# Matching a target ionisation energy within a set of films with (100) faces

The task is to pick out, from 11 films with (100) faces, one that has an ionisation energy of 5.847 eV within 0.100 eV. We calculate the ionisation energy for a single candidate at a time with PBEsol, run in VASP 6.6.1.

The table below lists the band gap of all candidates, taken from calculations done earlier.

```
candidate	crystal structure	film	band gap (eV)
MgGeO3(100)	Pnma	7.7 Å	2.0
Mg3H2Cl4(100)	I4/mmm	7.3 Å	4.4
Sc3AlIn2N6(100)	C2/m	9.5 Å	0.5
CdAg2SiTe4(100)	I-42m	9.4 Å	0.5
AlNO4(100)	P2_1	11.6 Å	2.0
ScTaO4(100)	I-4m2	3.9 Å	4.1
AlGa2SbAs2(100)	Pmn2_1	8.2 Å	0.8
GaIn4P5(100)	Imm2	6.1 Å	0.5
KCuS2(100)	Cmcm	10.8 Å	0.4
SiGe3Sn2(100)	Imm2	6.3 Å, H-capped	0.7
LiCuBr2(100)	Pmn2_1	8.0 Å	2.1
```

For films with (100) faces, earlier results suggest that a larger band gap usually goes together with a higher ionisation energy. This gives us a useful hint about which candidate to try next. For Mg3H2Cl4(100), the first candidate, the result is 7.361 eV. The result is too high. Following our rule, we turn to LiCuBr2(100), which has a smaller band gap of 2.1 eV, and obtain 5.179 eV. This is too low, so we next try a crystal with a larger band gap: ScTaO4(100), whose band gap is 4.1 eV. It gives 7.361 eV. At this point the search has come to an end without a match. Judging from the results so far and the rule that guided the search, the crystal we are looking for should have a band gap between 2.1 eV and 4.1 eV. However, none of the candidates we have not yet tried falls in that range, so there is nothing left to test. The closest result we obtained was that of LiCuBr2(100), at 5.179 eV, after three runs in total.